## A crystal with a specified longitudinal speed of sound from among crystals of three elements

The aim was to identify, among 9 crystals of three elements, a crystal whose longitudinal speed of sound is 4.848 km/s to within 0.070 km/s, with each candidate calculated in turn by r2SCAN in the unnamed code. The following table collects the mean nearest-neighbour distances of the candidates, which are known from earlier calculations.

| candidate | structure | mean nearest-neighbour distance (Å) |
|---|---|---|
| HfTiN | Pmn2_1 | 2.1358 |
| GaInO3 | R-3 | 1.9827 |
| Al4Ni3Ru | Im-3m | 2.5091 |
| Ca2In2O5 | C2/c | 2.1478 |
| Ca2In2O5 | Pmm2 | 2.0776 |
| Nb6AlIr | Pm-3 | 2.6284 |
| TaCuW2 | P4mm | 2.6949 |
| TiTaCo6 | P-6m2 | 2.4456 |
| Pb3Te2S | P-3m1 | 3.1393 |

For crystals of three elements, earlier results indicate that the longitudinal speed of sound is mostly lower where the mean nearest-neighbour distance is larger. We use this to guide the choice.

For the first candidate, TiTaCo6, the calculation gives 6.321 km/s.

The value lies above the target, and the next candidate, Pb3Te2S, has a larger mean nearest-neighbour distance of 3.1393 Å. It yields 3.236 km/s.

On a linear estimate from the two most recent results, the target corresponds to a mean nearest-neighbour distance near 2.7768 Å. The closest remaining candidate is TaCuW2, at 2.6949 Å. Its result is 4.878 km/s.

Since this lies within the tolerance, this crystal is the one that was looked for, and three runs were needed in all.